The aim is to find the share of Cd replaced by Mg at which Cd3Se2S (Cmc2_1) attains a formation energy of -1.40 eV/atom, to within 0.04 eV/atom. Calculations with r2SCAN in VASP provide the answer. We restrict the runs to 0, 33.3, 66.7, 83.3 and 100 %, and no intermediate settings are computed.

A first run at 66.7 % returns -1.27 eV/atom.

This is too high, and a single run does not show which way to go, so a second run follows at 83.3 %. It gives -1.40 eV/atom. With this result inside the tolerance, the search concludes.